Candidate selection for a required density of states near the Fermi level among crystals that contain tungsten

We require a crystal, from 11 crystals that contain tungsten, whose density of states near the Fermi level is 0.33 states/eV per atom (tolerance 0.02 states/eV per atom). Each candidate is calculated in turn with VASP at the MS-B86bl level.

Previous calculations provide the mean nearest-neighbour distance for each candidate, as follows.

| candidate | structure | mean nearest-neighbour distance (Å) |
|---|---|---|
| WAs2 | C2/m | 2.5413 |
| Al4W5 | P-3m1 | 2.6135 |
| Ta4W5 | P-3m1 | 2.7369 |
| TaW | Fd-3m | 2.7821 |
| TaW2Mo3 | P4/mmm | 2.7362 |
| HfTaWC3 | Imm2 | 2.2191 |
| Nb4W5 | P-3m1 | 2.7399 |
| VW | Fd-3m | 2.6641 |
| TiW | Fd-3m | 2.7490 |
| NbW2Si6 | C222 | 2.5484 |
| W5Mo4 | P-3m1 | 2.7229 |

Past results for crystals that contain tungsten suggest that a larger mean nearest-neighbour distance mostly means a higher density of states near the Fermi level, and this is used to guide the search.

Starting with TiW, the density of states near the Fermi level comes out at 1.49 states/eV per atom.

Being too high, this points towards a smaller mean nearest-neighbour distance. The candidate HfTaWC3, with a mean nearest-neighbour distance of 2.2191 Å, gives 0.33 states/eV per atom.

That identifies the crystal sought. The search is complete after two runs.